## Dependence of the volume per atom of GaInP2 (P-4m2) on strain along [001] under uniaxial stress

For GaInP2 (P-4m2), the strain along [001] under uniaxial stress is sought at which the volume per atom comes to 22.588 Å³, with a tolerance of 0.007 Å³. The runs are PBEsol calculations performed in Quantum ESPRESSO 7.5. Calculations can be carried out only at -1, -0.5, 0, +0.5 and +1 %.

The initial run is made at 0 % and yields 22.662 Å³. The current value is too high. It is known that stretching a crystal usually gives it more volume. The search therefore moves to -0.5 %, which yields 22.626 Å³. Linear estimation from the last two results places the target near -1.03 %. The closest setting available is -1 %, where the value is 22.591 Å³. This run satisfies the target of 22.588 Å³: -1 % gives 22.591 Å³. The search required three runs.